We look for the strain along [100] under uniaxial stress that gives BaSrTi2O6 (Imm2) a density of 5.66 g/cm³, within 0.01 g/cm³. Each run is a PBEsol calculation in Quantum ESPRESSO 7.5. Runs were possible at a fixed set of settings only. These were -1.2, 0, +1.2 and +2.4 %.

A first calculation at 0 % gives 5.63 g/cm³. The search tries -1.2 % next and gets 5.67 g/cm³. The reason for this choice is simple. The value was too low, and stretching a crystal usually lowers its density. The value is within the tolerance. No further runs are needed. The runs suggest, by interpolation, that 5.66 g/cm³ itself is reached at about -0.90 %.